Finding the strain along [001] under uniaxial stress that gives BiSBr (Pnma) a chosen band gap

We ask at which strain along [001] under uniaxial stress the band gap of BiSBr (Pnma) reaches 1.93 eV, within 0.01 eV, and answer with PBE+D3(BJ) calculations in VASP 6.6.1. Here the calculation accepts only a few settings, namely -2.4, -1.2, 0, +1.2 and +2.4 %.

We begin at 0 %, which gives 1.90 eV. We fall short of the target, but one point does not tell us which way to move. A second run at −1.2 % gives 1.87 eV. If we draw a straight line through the last two results, it hits the target near +1.2 %. At +1.2 %, the nearest setting, we obtain 1.93 eV. We are now within the tolerance, so no further run is needed. The search takes three runs in total.

The following table gathers each of these runs in the sequence we performed them.

```
strain (%)  band gap (eV)
0                    1.90
−1.2                 1.87
1.2                  1.93
```